A target effective hole mass among crystals of space group R3m

We search 10 crystals of space group R3m for an effective hole mass of 3.49 mₑ, within 0.04 mₑ, calculating one candidate at a time with TPSS in VASP 6.6.1. All structures had been relaxed with PBEsol before the properties were calculated with a different method.

Each candidate has already had its band gap calculated, and these earlier results are summarised below.

| candidate | band gap (eV) |
|---|---|
| Zn4Te3Se | 0.892 |
| Si6Ge | 0.553 |
| MgZn2In2O6 | 1.035 |
| Cd5Te4S | 0.557 |
| Si3Sn2C5 | 0.624 |
| Pb4Te3Se | 0.480 |
| Mg3Hg2SeS4 | 0.405 |
| Sr3VMnO8 | 1.496 |
| InBSbP | 0.460 |
| Mg3Cd2Te2Se3 | 0.779 |

For crystals of space group R3m, earlier results indicate that the band gap and the effective hole mass mostly rise together, with a larger band gap going with a larger effective hole mass. We let this guide the search.

We start with Si6Ge and obtain an effective hole mass of 0.22 mₑ. Since the result is below the target, we turn to a crystal with a larger band gap, namely Sr3VMnO8 (1.496 eV). It gives 3.50 mₑ. We have therefore found the crystal in question and can stop here.